Objective: find the biaxial strain in the (001) plane at which the in-plane stress of Sc2InBiN4 (P4/mmm) reaches 5.8 GPa within 0.6 GPa. Each run is a PET-OMat-S calculation in UPET. Runs are available only at the following settings: -2, -1, +1 and +2 %.

Run 1, at -2 %: -7.0 GPa. Because more stretching needs more tensile stress, and the value obtained so far is too low, the search moves to -1 %. This run gives -3.3 GPa. The last two results, joined by a straight line, put the target near +1.5 %. The run is made at +1 %, the closest available setting, and gives 3.0 GPa. From a linear estimate the target lies at about +1.9 %. At +2 %, the nearest available setting, the value is 5.5 GPa. This meets the target within the tolerance, which concludes the search.

Summary of all runs, in the order carried out:

| strain (%) | in-plane stress (GPa) |
|---|---|
| -2 | -7.0 |
| -1 | -3.3 |
| 1 | 3.0 |
| 2 | 5.5 |